We look for the share of Se replaced by S that brings the volume per atom of Sn2Pb3Te3Se2 (Imm2) to 29.780 Å³, within 0.050 Å³, using PBEsol calculations in VASP. Each candidate setting must come from this list: 0, 25, 50, 75 and 100 %.

A first calculation at 25 % yields 30.246 Å³. Too high. To find the direction, we add a run at 0 % and obtain 30.517 Å³.

Fitting a straight line to the last two runs, we expect the target at about 68 %. The run at 75 %, the nearest setting, returns 29.745 Å³. This result lies close enough to the target of 29.780 Å³, and the search ends after three runs.